A band gap of 6.5 eV, to within 0.2 eV, is the aim of a search among 13 crystals that contain phosphorus. Candidates are calculated one at a time with HSE06@PBE in GPAW 26.7.0. Relaxation of the structures had been carried out beforehand with PBE. For every candidate, the mean atomic mass is already available, as listed below.

| candidate | structure | mean atomic mass (u) |
|---|---|---|
| GaAlP2 | Cm | 39.66 |
| AlGaSbP | Cm | 62.36 |
| Al3Ga3Sb3As2P | P31m | 69.68 |
| Al3As2P | P3m1 | 43.63 |
| GaAlP2 | Pmn2_1 | 39.66 |
| Al2SbP | F-43m | 51.67 |
| LiMgP | P-62m | 20.74 |
| Ba3Zn3P2TeO14 | P321 | 44.42 |
| Cd4P6ICl | C2 | 66.49 |
| AlIn3P4 | Pmm2 | 61.92 |
| LiZnP2HO7 | P-1 | 20.61 |
| Na2Tl2PBr | P4mm | 94.27 |
| Al2Ga6P7N | Pm | 43.95 |

Among crystals that contain phosphorus, a smaller band gap is mostly seen where the mean atomic mass is higher, according to earlier results. This guides the selection.

The search starts with LiMgP, giving 1.0 eV.

The value lies below the target. The next candidate, LiZnP2HO7, has a lower mean atomic mass (20.61 u) and yields 6.4 eV.

With this result, the search is concluded. This crystal meets the target.